Our goal here: a volume per atom of 16.4 Å³ for La2O3 (P-3m1), within 0.1 Å³, by choosing the right biaxial strain in the (11-20) plane. All runs are done with PBE in CP2K. Calculations are limited to this set: -4.5, -3, -1.5 and 0 %.

Our starting point is 0 %, with a result of 16.8 Å³. It helps to remember that stretching a crystal usually gives it more volume. Our value is too high, so −1.5 % is the next setting on the right side, and it gives 16.6 Å³. From the last two runs, a linear estimate puts the target at roughly −3.0 %. We run at −3 %, as close as we can get, and obtain 16.4 Å³. That is close enough to 16.4 Å³, and the search ends after three runs.